Tuning the mean nearest-neighbour distance of ZnS (zinc blende) by biaxial strain in the (001) plane

This section determines the biaxial strain in the (001) plane at which the mean nearest-neighbour distance of ZnS (zinc blende) reaches 2.3139 Å, within 0.0009 Å. The answer is obtained from PET-OMAD-S calculations in UPET 0.3.1. The available runs are restricted to the settings -3, -2, -1 and 0 %.

At 0 %, the first run yields 2.3199 Å. As the current value is too high and stretching a crystal usually moves its atoms apart, the search moves to -1 %. The result there is 2.3138 Å. This meets the target within the tolerance, and the search is concluded.